**Screening crystals that contain tantalum by volume per atom**

Of 13 crystals that contain tantalum, I want the one whose volume per atom is 13.42 Å³, within 0.30 Å³. Calculations with PBE+rVV10L in VASP are done for one candidate at a time.

The candidates and their known mean atomic masses are:

| candidate | structure | mean atomic mass (u) |
|---|---|---|
| TaC | zinc blende | 96.48 |
| LiTaO3 | R-3c | 47.18 |
| TaW2Si6 | Fmmm | 79.68 |
| Ta2Co3Ru3 | Pmmm | 105.24 |
| Ba2TaGaO6 | P4/mmm | 62.13 |
| TaAl3 | I4/mmm | 65.47 |
| TaNb3Bi4 | Pmm2 | 161.95 |
| Ta3Si | Pm-3n | 142.73 |
| TaNbW2 | P4/mmm | 160.38 |
| TaNbP2 | P-6m2 | 83.95 |
| TaNbN2 | Pmm2 | 75.47 |
| TaVN2 | Pmm2 | 64.98 |
| TaMoN2 | Pmm2 | 76.23 |

For crystals that contain tantalum, earlier results suggest that a higher mean atomic mass mostly goes with a larger volume per atom, and the choice of candidates follows this. The calculation for Ta3Si, the first candidate, gives 16.73 Å³. Too high, so I pick Ta2Co3Ru3, whose mean atomic mass is lower at 105.24 u. Its result is 13.33 Å³. This is the crystal that was looked for, so the search ends here.